Task: find the biaxial strain in the (0001) plane that brings the mean nearest-neighbour distance of TaNbC2 (P-6m2) to 2.125 Å (tolerance 0.003 Å). Method: PBE, program: CP2K. The calculations are restricted to the settings -0.8, 0, +0.8 and +1.6 %.

First run: 0 %, result 2.143 Å.

With the value too high, the next setting is chosen on the side indicated by physics: stretching a crystal usually moves its atoms apart. This gives -0.8 %, with the result 2.125 Å. The result lies within the tolerance, and the search stops here, after two runs.